**Determination of the pressure at which PbSb2As2O9 (I4/mmm) attains a given density**

At what pressure does the density of PbSb2As2O9 (I4/mmm) come to 5.928 g/cm³? A result within 0.060 g/cm³ is accepted, and each run is made with PET-OMat-S in UPET. The settings at which a calculation may be performed are restricted to 0, 2.5, 5 and 10 GPa.

At 0 GPa, the calculation yields 5.683 g/cm³. It is known that pressure raises the density. With the current value too low, the setting is therefore moved to 2.5 GPa, and 5.817 g/cm³ is obtained. Drawing a straight line through the two most recent results places the target at about 4.6 GPa. The calculation is carried out at 5 GPa, the setting closest to this, giving 5.959 g/cm³. The result agrees with the target within the tolerance, so the search is stopped after three runs.

The table below lists the runs described above, in the order in which they were performed.

| pressure (GPa) | density (g/cm³) |
|---|---|
| 0 | 5.683 |
| 2.5 | 5.817 |
| 5 | 5.959 |